The task is to find, among 12 crystals that contain magnesium, one with an effective hole mass of 0.38 mₑ, within 0.03 mₑ. Candidates are calculated one by one with BLYP+D3 in SIESTA.

We start from earlier calculations of the band gap. The table gives it for every candidate.

```json
[
  {"candidate": "Mg2Zn2SeS3", "structure": "P3m1", "band gap (eV)": 2.18},
  {"candidate": "CsRbMg2I3Br3", "structure": "P-6m2", "band gap (eV)": 3.32},
  {"candidate": "MgSe", "structure": "wurtzite", "band gap (eV)": 2.95},
  {"candidate": "NaLaMg4Sb4", "structure": "P2/m", "band gap (eV)": 0.62},
  {"candidate": "NaLaMg4P4", "structure": "P2/m", "band gap (eV)": 1.04},
  {"candidate": "NaLaMg4Bi4", "structure": "P2/m", "band gap (eV)": 0.56},
  {"candidate": "MgZnSe2", "structure": "Pca2_1", "band gap (eV)": 2.14},
  {"candidate": "Mg3ZnS2O2", "structure": "Cmmm", "band gap (eV)": 2.07},
  {"candidate": "MgGeAs2", "structure": "Pna2_1", "band gap (eV)": 0.62},
  {"candidate": "NaLaMg4As4", "structure": "P2/m", "band gap (eV)": 1.01},
  {"candidate": "Rb2Mg2I3Br3", "structure": "P-6m2", "band gap (eV)": 3.25},
  {"candidate": "Mg3ZnSO3", "structure": "Amm2", "band gap (eV)": 1.14}
]
```

Earlier work on crystals that contain magnesium links band gap to effective hole mass. A larger band gap mostly comes with a larger effective hole mass. The choice of candidates follows this. The search begins with Rb2Mg2I3Br3. The result is 1.00 mₑ. This is too high. The next candidate should have a smaller band gap. Mg3ZnSO3, at 1.14 eV, gives 0.55 mₑ. Since the result is too high, the next choice is NaLaMg4Sb4, with a smaller band gap of 0.62 eV. The calculation gives 0.26 mₑ. A straight line through the two latest results hits the target at a band gap of roughly 0.84 eV. The best match left is NaLaMg4As4 with 1.01 eV. Its value is 0.30 mₑ. The value falls short. A larger band gap should help, so NaLaMg4P4 (1.04 eV) is next. It gives 0.37 mₑ. The result matches the target within the tolerance. The search ends with this crystal after five runs.